**Selection of a crystal with a given minimum direct gap from a set of crystals that contain caesium**

Among 9 crystals that contain caesium, the one with a minimum direct gap of 3.97 eV, within 0.10 eV, is sought. The minimum direct gap is calculated for one candidate at a time with PBE0@PBE in GPAW. Structural relaxation was carried out with PBE before the calculations reported here.

The candidates are listed below together with their mean atomic masses, which are known in advance.

```
candidate           mean atomic mass (u)
CsPbI3 (Pnma)                        144
Cs2RbF3 (I4/mmm)                      68
CsI (CsCl type)                      130
Cs4HBr2F (Cmmm)                       89
CsMgCl3 (P6_3/mmc)                    53
Cs5ICl4 (P4/mmm)                      93
CsAlTeSe (Fmmm)                       92
CsTlPb2F6 (R3)                        87
CsNaS (P4/nmm)                        63
```

For crystals that contain caesium, a higher mean atomic mass has been found in earlier results to go mostly with a smaller minimum direct gap, and the selection was guided accordingly.

The calculation for CsNaS, chosen as the first candidate, gives 4.19 eV.

This result is too high, so a crystal with a higher mean atomic mass is taken next: Cs2RbF3, with a mean atomic mass of 68 u. It gives 8.16 eV.

The rule of thumb is not followed by Cs2RbF3, whose result moved away from the target. Factors other than the mean atomic mass therefore play a role, and the search is continued. As the value exceeds the target, a candidate with a higher mean atomic mass is chosen, namely CsPbI3 (144 u), which yields 3.98 eV.

This crystal is thus the one sought, and no further candidates were calculated. In total, three runs were made.